This search concerns Zr4Al3C6 (P6_3/mmc): which strain along [0001] under uniaxial stress brings its uniaxial stress to 9.84 GPa, within 1.00 GPa? Each run is a calculation with PBEsol in Quantum ESPRESSO. Runs may be made at -3, -1.5, +1.5 and +3 %. No other settings are possible.

The search begins at −3 %, with a result of −10.72 GPa. The value obtained is too low. Physically, more stretching needs more tensile stress. The search accordingly proceeds to −1.5 %, with a result of −5.26 GPa. From a straight line through the last two points, about +2.6 % is expected to meet the target. The nearest setting is +3 %, and it gives 9.73 GPa. This value meets the tolerance, and no further runs are needed.